## Setting the volume per atom of HfTiO4 (P-4m2) through control of pressure

Calculations with r2SCAN in VASP 6.6.1 serve to establish the pressure at which HfTiO4 (P-4m2) attains a volume per atom of 10.30 Å³, within 0.03 Å³. The available runs are restricted to the settings 0, 3, 6, 9 and 12 GPa.

Starting at 0 GPa, the calculation returns 10.39 Å³. It is known that pressure lowers the volume per atom. With the present value too high, the appropriate next setting is 6 GPa, and it gives 10.09 Å³. A straight line through the last two runs reaches the target at about 1.8 GPa. The nearest available setting is 3 GPa, which gives 10.23 Å³. No setting meets the tolerance. The target of 10.30 Å³ lies between the results for the neighbouring settings 0 GPa and 3 GPa, but neither is close enough. The nearer of the two is 3 GPa, with 10.23 Å³. Linear interpolation between the two results reaches the target at about 1.7 GPa.